Using PET-MAD-S 1.6 in UPET 0.3.1, we look for the pressure that brings the density of Na2Li2TeSe3 (P3m1) to 3.792 g/cm³, within 0.010 g/cm³. Now, runs can be done at 0, 0.5, 1 and 1.5 GPa, but not at any other setting.

The first run is at 0 GPa, and it comes out at 3.716 g/cm³. What we have so far is too low. Physics helps here: pressure raises the density. Following that, the next setting is 1 GPa, and it gives 3.853 g/cm³.

Following a straight line through the last two results lands us near 0.55 GPa. Running at the closest setting, 0.5 GPa, we get 3.787 g/cm³. This lands close enough to 3.792 g/cm³, so we are done after three runs.